Which of 11 films with (10-10) faces has an electron affinity of 3.54 eV, to within 0.06 eV? We calculate the electron affinity for one candidate at a time, using SCAN in VASP. The crystal structures used here had already been relaxed with PBEsol, which is a different method. The table below lists the band gap of each candidate, taken from earlier calculations.

\begin{tabular}{lrrr}
\hline
candidate & crystal structure & film & band gap (eV) \\
\hline
ScAl5SeC3S2(10-10) & – & 10 Å, Sc at the surface & 1.81 \\
Mg2ZnO3(10-10) & P-3m1 & 10.4 Å & 0.32 \\
HgS(10-10) & P3\_221 & 11.9 Å & 1.80 \\
LiIO3(10-10) & P6\_3 & 18.7 Å & 3.84 \\
AlN(10-10) & wurtzite & 13.5 Å & 3.14 \\
SiGe(10-10) & wurtzite & 10.2 Å, H-capped & 1.05 \\
Al6SeC3S2(10-10) & – & 10 Å, Al at the surface & 1.86 \\
Al6SbAs5(10-10) & P31m & 12.2 Å & 1.63 \\
AlSb(10-10) & wurtzite & 15.1 Å & 1.16 \\
AlAs(10-10) & wurtzite & 10.4 Å & 1.83 \\
SiC(10-10) & wurtzite & 16.0 Å, H-capped & 2.91 \\
\hline
\end{tabular}

Earlier results for films with (10-10) faces show that those with a larger band gap mostly have a smaller electron affinity. We use this to guide our choice.

Our first calculation is for Mg2ZnO3(10-10), and it gives 3.72 eV. Too high. Following the rule of thumb, we move to a larger band gap and try SiGe(10-10) (1.05 eV), which gives 3.56 eV. That falls within the tolerance, so the search among the crystals is complete.